### Finding the pressure that sets the change in volume per atom of CoNiRuSi6 (I4mm)

This search determines the pressure that brings the change in volume per atom of CoNiRuSi6 (I4mm) to −2.84 % (tolerance 0.10 %). Each run is a PET-OMat-S calculation in UPET. Runs are available only at 1.5, 3, 4.5 and 6 GPa.

The first run, at 6 GPa, gives −3.60 %. A run at one limit of the range gave a value that is too low. The search can only move inward from there. Next comes 3 GPa, with a result of −1.94 %. A straight line through the last two runs reaches the target at about 4.6 GPa. The nearest available setting, 4.5 GPa, gives −2.80 %. The search is complete after three runs, since this value is within the tolerance.